Find the biaxial strain in the (0001) plane at which ZnIr2Si2 (P-3m1) has a density of 11.37 g/cm³, within 0.01 g/cm³. The runs use PET-MAD-S 1.6 in UPET. The available settings are limited to 0, +0.5, +1 and +1.5 %.

Start at 0 %: the result is 11.50 g/cm³. The value is too high. We know that stretching a crystal usually lowers its density, so +0.5 % is the setting to try, and it yields 11.46 g/cm³.

By a straight line through the last two runs, the target lies at about +1.63 %. Running +1.5 %, the closest available, yields 11.37 g/cm³. This matches 11.37 g/cm³ within the tolerance, which ends the search.